At which biaxial strain in the (0001) plane does the volume per atom of ScBe5 (P6/mmm) come to 10.31 Å³? The answer is found by calculations with r2SCAN in GPAW. A deviation of up to 0.01 Å³ is accepted. Only the settings -1.5, -1, -0.5 and 0 % are available for runs.

The starting setting is 0 %. The calculated value there is 10.48 Å³. The current value is too high. It is known that stretching a crystal usually gives it more volume. The search therefore moves to -0.5 %, which gives 10.40 Å³.

The linear estimate through the two latest points is -1.06 %. Rounded to an available setting, this is -1 %. The calculation there gives 10.31 Å³. The result matches the target of 10.31 Å³ within the tolerance. No further runs are needed.